W2Mo2TeSe7 (P3m1) and its minimum direct gap: a scan of biaxial strain in the (0001) plane

To find the biaxial strain in the (0001) plane giving W2Mo2TeSe7 (P3m1) a minimum direct gap of 0.98 eV (tolerance 0.02 eV), a series of PBE+D3(BJ) calculations was carried out in GPAW 26.7.0. The settings open to calculation are limited to 0, +1, +2 and +3 %.

The first run, at 0 %, gives 1.32 eV. With the first result too high at an end of the range, only one side of the settings was left to try. Setting +1 % came next and yielded 1.20 eV. A straight line through the last two runs reaches the target at about +2.8 %. The nearest available setting is +3 %, which gives 0.97 eV. As this is within the tolerance around the target, the search ends.